# Which biaxial strain in the (001) plane gives SiSnSe2S2 (C2) the wanted volume per atom

To find the biaxial strain in the (001) plane at which SiSnSe2S2 (C2) has a volume per atom of 26.79 Å³ (within 0.07 Å³), I ran PBEsol calculations in GPAW 26.7.0. The set of possible settings is fixed: 0, +1.5, +3 and +4.5 %.

I started at +3 %, which gives 27.25 Å³. So far the value is too high. The next setting follows from the fact that stretching a crystal usually gives it more volume, which points to 0 %. Its result is 26.32 Å³.

Drawing a straight line through the last two results gives roughly +1.5 %. The next run is at +1.5 %, the nearest available setting, and gives 26.77 Å³. With this result inside the tolerance, the search is complete after three runs.